## Which biaxial strain in the (0001) plane gives LaGaO3 (R-3c) the wanted band gap

The aim is to find the biaxial strain in the (0001) plane at which LaGaO3 (R-3c) has a band gap of 5.0 eV, to within 0.1 eV. Calculations use HSE06 in VASP. Structures used here come from earlier relaxations with r2SCAN. The available runs cover 0, +1.2, +2.4 and +3.6 % and no other settings.

The search begins at 0 %, which gives 5.5 eV.

Run one was made at the edge of the available settings. Its value was too high, which leaves settings on one side only. Setting +1.2 % comes next and gives 5.2 eV.

Drawing a straight line through the last two points gives about +2.0 %. The nearest setting we can use, +2.4 %, yields 5.0 eV.

This is within the tolerance, so the search stops here.

The runs from this report are summarised below in the order they were made.

| strain (%) | band gap (eV) |
|---|---|
| 0 | 5.5 |
| 1.2 | 5.2 |
| 2.4 | 5.0 |